### Screening crystals that contain tantalum by minimum direct gap: a guide for beginners

In this example we have 10 crystals that contain tantalum and want to find one whose minimum direct gap is 2.479 eV, within 0.080 eV. The minimum direct gap is calculated for one candidate at a time, using WC in SIESTA.

Before we start, it helps to look at what earlier calculations tell us. The following table gives the formation energy for each candidate.

```
candidate  structure  formation energy (eV/atom)
Ta3VO10           Pm                     -2.8391
Ta3VSe10        Amm2                     -0.2617
Na2TaNbO6        R-3                     -2.7256
Ta2Cd2O7       Fd-3m                     -2.3929
YTaO4           Cmmm                     -3.3613
TaNbAg2O6        R-3                     -2.0476
LuTaO4          Cmmm                     -3.3478
TaAlO4          C2/m                     -3.0564
TaNbN2            Cm                     -1.5326
K2TaNbO6       Fm-3m                     -2.7876
```

To choose among the candidates, we rely on earlier results for crystals that contain tantalum. In those, a higher formation energy has mostly been accompanied by a smaller minimum direct gap.

We begin with TaAlO4, whose minimum direct gap comes out as 4.401 eV.

This is too high, so we next try a crystal with a higher formation energy: TaNbN2, whose formation energy is -1.5326 eV/atom. It gives 0.703 eV.

Estimate by straight line: formation energy ≈ -2.2644 eV/atom. Next Ta2Cd2O7 (-2.3929 eV/atom): 2.454 eV.

That is close enough to 2.479 eV, which makes this crystal the one we wanted. We needed three runs to find it.